The question is at which share of Si replaced by Ge the electronic permittivity of Si3N4 (I-43d) reaches 4.56, within 0.05. I answered it with r2SCAN+D3(BJ) calculations in the unnamed code. The crystal structures had been relaxed beforehand with PBEsol, a different method from the one used here. I can only run it at 0, 16.7, 66.7, 83.3 and 100 %.

I started at 100 %. That gives 5.35. My first run sat at the very end of the available settings. Its value came out too high. So the search can only move in one direction. I ran 83.3 % next. The result is 5.15. A linear estimate through the last two runs points to about 34 %. 16.7 % is the nearest setting available, and it gives 4.53. That is within the tolerance, so the search stops here.